Finding the pressure at which SnO2 (rutile) reaches a target lattice parameter c

To find the pressure that brings the lattice parameter c of SnO2 (rutile) to 3.184 Å (tolerance 0.002 Å), we ran a series of PBEsol calculations in GPAW 26.7.0. Within this study, runs can be made at 0, 4, 8 and 12 GPa and at no other setting.

We started at 4 GPa, which gives 3.195 Å. At this stage the result was too high. It is known that pressure usually shortens the lattice parameters, so 12 GPa was chosen next, giving 3.174 Å. At 8 GPa, the setting closest to the linear estimate of 8.2 GPa, the result is 3.184 Å. This lies within the tolerance, and the search for 3.184 Å ended after three runs.